We ask which of 10 crystals that contain zinc has a band gap of 1.31 eV, within 0.10 eV. We compute the band gap for one candidate at a time with PBE in GPAW. Before computing these properties, we relaxed each structure with PBEsol.

The table below lists the known mean atomic mass of each candidate.

<table>
<tr><th>candidate</th><th>mean atomic mass (u)</th></tr>
<tr><td>Zn2BeTe3 (Imm2)</td><td>87.1</td></tr>
<tr><td>CaZnCd2F8 (Immm)</td><td>40.2</td></tr>
<tr><td>Mg2ZnO3 (P-3m1)</td><td>27.0</td></tr>
<tr><td>ZnSnSeS (R3m)</td><td>73.8</td></tr>
<tr><td>Zn2PI (P3m1)</td><td>72.2</td></tr>
<tr><td>MgZn2Te3 (Imm2)</td><td>89.6</td></tr>
<tr><td>Zn3Pt2 (P6_3/mmc)</td><td>117.3</td></tr>
<tr><td>ZnCd5BiAsP2 (Amm2)</td><td>97.3</td></tr>
<tr><td>MgZn3O4 (Pm)</td><td>35.6</td></tr>
<tr><td>Y6ZnSiN8 (Pm)</td><td>46.2</td></tr>
</table>

Earlier results for crystals that contain zinc show that a higher mean atomic mass mostly goes with a smaller band gap. This trend guides the choice of candidates.

1. CaZnCd2F8 is calculated first. The result is 3.49 eV.
2. The value lies above the target, so we move to a higher mean atomic mass. ZnCd5BiAsP2 has 97.3 u and gives 0.00 eV.
3. The last two results define a straight line. It meets the target at a mean atomic mass of roughly 75.9 u. We take ZnSnSeS (73.8 u), the nearest candidate left, and obtain 0.45 eV.
4. The value lies below the target, so we move to a lower mean atomic mass. Y6ZnSiN8 has 46.2 u and gives 1.29 eV.

With this result inside the tolerance, the search identifies this crystal and stops.